The question is which biaxial strain in the (001) plane gives Be2Cd3Se4S (I-4m2) a minimum direct gap of 1.499 eV, to within 0.010 eV. I answered it with r2SCAN calculations in VASP 6.6.1. Runs are only available at -3, -1.5, 0, +1.5 and +3 %.

A first run at +1.5 % gives 1.548 eV. Too high, but one run can't show which way to move. A second run at −1.5 %: 1.436 eV.

A straight line through the last two runs reaches the target at about +0.2 %. The nearest available setting is 0 %, which gives 1.498 eV. That meets the target of 1.499 eV within the tolerance, so no further runs are needed.

The runs described above, in order:

```
strain (%)	minimum direct gap (eV)
1.5	1.548
-1.5	1.436
0	1.498
```